Using GPAW with PBE+D3(BJ), candidates from 12 point defects in crystals that contain niobium are calculated one by one until one has a substitution energy of 4.545 eV within 0.200 eV.

From earlier calculations, each candidate has a known distance to the site's neighbours:

```
candidate  crystal structure                      defect  mean distance to neighbours (Å)
NbW3Se8                 Pmm2  Bi-doped, cell of 24 atoms                            2.768
TaNbSe2S2              P-6m2  Sb-doped, cell of 24 atoms                            2.642
NbVSe4                 P-6m2  Mo-doped, cell of 24 atoms                            2.540
NbSnS4                 P-3m1  Ga-doped, cell of 24 atoms                            2.454
Nb2SeS3                 P3m1  Br-doped, cell of 24 atoms                            2.668
NbWTe2Se2               P3m1  As-doped, cell of 24 atoms                            2.545
Nb4TeSe7                P3m1  Ta-doped, cell of 36 atoms                            2.595
NbMoSe3S                P3m1  Cl-doped, cell of 36 atoms                            2.528
Nb4Se5S3                P3m1  Cl-doped, cell of 36 atoms                            2.536
NbWSe2S2                P3m1  Bi-doped, cell of 24 atoms                            2.730
NbSeS                  P-3m1  As-doped, cell of 24 atoms                            2.634
NbMo3Se8                Pmm2  Te-doped, cell of 24 atoms                            2.699
```

The choice is guided by earlier results for point defects in crystals that contain niobium: where the distance to the site's neighbours is larger, the substitution energy is mostly higher too. For Br-doped Nb2SeS3, the first candidate, the substitution energy is -0.734 eV. Too low. Turning to a larger distance to the site's neighbours, the next candidate is Bi-doped NbW3Se8 (2.768 Å), which gives 4.353 eV. The search ends here, after two runs: this crystal meets the target, 4.545 eV.